### Finding the share of Te replaced by Se that gives Te (P3_121) a chosen volume per atom

Here the task is to find the share of Te replaced by Se that brings the volume per atom of Te (P3_121) to 24.169 Å³, with a tolerance of 0.400 Å³. The runs are done with LDA in Quantum ESPRESSO 7.5. My calculations are limited to the following settings: 0, 16.7, 50, 83.3 and 100 %.

My first calculation is at 100 %. It gives 22.975 Å³. My first run used a setting at one end of the range, and the value came out too low. That leaves settings on one side only, so I try 83.3 % next, which gives 24.321 Å³. This is close enough to the target of 24.169 Å³, and the search ends after two runs.